The question is which of 13 films that contain beryllium comes within 0.09 eV of a minimum direct gap of 3.00 eV. Calculations with PBEsol in GPAW 26.7.0 check one candidate at a time. Earlier calculations supply the mean nearest-neighbour distances listed here for all candidates.

\begin{tabular}{lrrr}
\hline
candidate & crystal structure & film & mean nearest-neighbour distance (Å) \\
\hline
ZnBe3Cd2Te3Se3(10-10) & P31m & 18.3 Å & 2.35 \\
BeSe(110) & zinc blende & 7.3 Å & 2.17 \\
Zn3BeSeS3(11-20) & P3m1 & 7.5 Å & 2.21 \\
Zn2BeSeS2(010) & Imm2 & 16.7 Å & 2.19 \\
BeCd4Te3Se2(010) & Cm & 6.5 Å & 2.51 \\
Mg3BeSi2(111) & – & 15 Å, Be at the surface & 2.68 \\
Zn2BeS3(11-20) & P3m1 & 7.3 Å & 2.16 \\
BeS(10-10) & wurtzite & 11.8 Å & 2.05 \\
NaBeAs(11-20) & P6\_3/mmc & 3.8 Å & 2.31 \\
BeGeAs2(11-20) & R3m & 7.6 Å & 2.27 \\
BeGeAsP(11-20) & R3m & 3.8 Å & 2.19 \\
LiBeAs(100) & P4/nmm & 11.2 Å & 2.38 \\
Mg4Be2Ge3(111) & – & 11 Å, Be at the surface & 2.68 \\
\hline
\end{tabular}

For films that contain beryllium, earlier results link a larger mean nearest-neighbour distance to a smaller minimum direct gap in most cases. The search uses this to pick candidates. The first calculation treats Zn3BeSeS3(11-20) and yields 2.70 eV. That is too low, so the next candidate has a smaller mean nearest-neighbour distance: Zn2BeS3(11-20), at 2.16 Å. It gives 2.98 eV. That is within the tolerance, so this crystal is the one sought. The search stops here.